Using rev-vdW-DF2 in CP2K, the density of states near the Fermi level is calculated candidate by candidate until one of the 11 films that contain antimony comes within 0.010 states/eV per atom of 0.648 states/eV per atom. The table below lists the mean nearest-neighbour distance of each candidate, taken from earlier calculations.

| candidate | crystal structure | film | mean nearest-neighbour distance (Å) |
|---|---|---|---|
| Cu4SbAs(001) | – | 12 Å, As at the surface | 2.592 |
| Hf2Ge2SbP(100) | – | 8 Å, P at the surface | 2.684 |
| Au3Sn8Sb4(001) | – | 10 Å, Sb at the surface | 2.854 |
| Cu4PbSb(001) | – | 12 Å, Pb at the surface | 2.629 |
| InBSbN(11-20) | P3m1 | 5.4 Å | 1.831 |
| Hf2Ge2SbAs(100) | – | 8 Å, As at the surface | 2.752 |
| Cu4GeSb(001) | – | 12 Å, Ge at the surface | 2.578 |
| Hf2Ge2BiSb(100) | – | 8 Å, Bi at the surface | 2.804 |
| Cu2Sb(001) | – | 12 Å, Sb at the surface | 2.633 |
| Sc5In5Sb4N6(11-20) | – | 8 Å, Sb at the surface | 2.356 |
| NiSi2SbP2(010) | – | 11 Å, Sb at the surface | 2.332 |

For films that contain antimony, earlier results suggest that the density of states near the Fermi level is mostly higher where the mean nearest-neighbour distance is larger. Candidates are chosen with this in mind.

The first candidate is Cu4SbAs(001), and its density of states near the Fermi level comes out as 0.444 states/eV per atom. That is too low, so a crystal with a larger mean nearest-neighbour distance comes next: Hf2Ge2BiSb(100), with 2.804 Å. It gives 0.648 states/eV per atom. This is the crystal that was looked for, so the search ends here.